### Finding the biaxial strain in the (111) plane for a target mean nearest-neighbour distance in MgZnAl4O8 (F-43m)

The question is at which biaxial strain in the (111) plane the mean nearest-neighbour distance of MgZnAl4O8 (F-43m) reaches 1.907 Å, within 0.001 Å. Calculations with rigid-ion Morse in LAMMPS answer it. The only settings that can be computed are -0.75, 0, +0.75 and +1.5 %.

The first run is at 0 %. It gives 1.915 Å.

The last value was too high. It is known that stretching a crystal usually moves its atoms apart. We therefore try -0.75 %. With this setting the result is 1.907 Å. The result falls inside the tolerance. The search is complete.